This search covers 10 crystals of space group R3 that contain oxygen. The target is a minimum optical phonon frequency of 127.0 cm⁻¹, within 5.0 cm⁻¹. PBEsol calculations in Quantum ESPRESSO 7.5 are run for one candidate at a time. The bulk modulus of each candidate is known from earlier calculations. The values are listed below.

\begin{tabular}{lr}
\hline
candidate & bulk modulus (GPa) \\
\hline
Y3AlO6 & 153.54 \\
Al2GaInO6 & 211.82 \\
LiHgAs3O6 & 22.08 \\
Li2TaSbO6 & 141.25 \\
ScAl3O6 & 219.71 \\
ScAlGa2O6 & 210.10 \\
MgZnSn2O6 & 156.59 \\
KHgAs3O6 & 28.48 \\
ScAl2InO6 & 187.21 \\
Al3InO6 & 214.65 \\
\hline
\end{tabular}

For crystals of space group R3 that contain oxygen, earlier results link the bulk modulus and the minimum optical phonon frequency. Where the bulk modulus is higher, the minimum optical phonon frequency is mostly higher. This guides the selection. The first candidate is ScAlGa2O6. Its minimum optical phonon frequency comes out as 172.2 cm⁻¹. Too high, so we move to a lower bulk modulus. The candidate is MgZnSn2O6, at 156.59 GPa. The calculation yields 124.7 cm⁻¹. The tolerance is met by this crystal. The search took two runs in total.